Screening crystals that contain zirconium for a chosen Debye temperature

Which of these 13 crystals that contain zirconium has a Debye temperature of 640.78 K, within 10.00 K? We calculate the Debye temperature one candidate at a time with PET-OMat-S in UPET.

The table shows the volume per atom of every candidate, taken from earlier calculations.

\begin{tabular}{lr}
\hline
candidate & volume per atom (Å³) \\
\hline
Zr3TaSi8 (C222) & 16.146 \\
Zr2WSi2 (P4/mbm) & 17.108 \\
ZrHfSi2 (Pmc2\_1) & 17.440 \\
Zr6TiN7 (R-3m) & 11.783 \\
ZrTaC2 (R-3m) & 12.041 \\
ZrHfAl2Ni2 (P-62m) & 15.823 \\
SrZrZn4Sb4 (P2/m) & 25.525 \\
Cs2ZrNi3F12 (R-3m) & 17.091 \\
ZrPd7As2 (I4/mmm) & 16.911 \\
ZrVN2 (P-6m2) & 10.309 \\
Zr2HfMoSi4 (Pm) & 16.635 \\
ZrNiGe (half-Heusler) & 16.926 \\
ZrInFeCo (F-43m) & 15.358 \\
\hline
\end{tabular}

Among crystals that contain zirconium, a larger volume per atom has mostly gone with a lower Debye temperature in earlier results. That guides which candidate we try.

The first calculation, for ZrTaC2, gives a Debye temperature of 611.46 K. Below the target, so a smaller volume per atom is next: Zr6TiN7 with 11.783 Å³. Result: 636.08 K. That is close enough to 640.78 K. This crystal is the answer, and the search took two runs.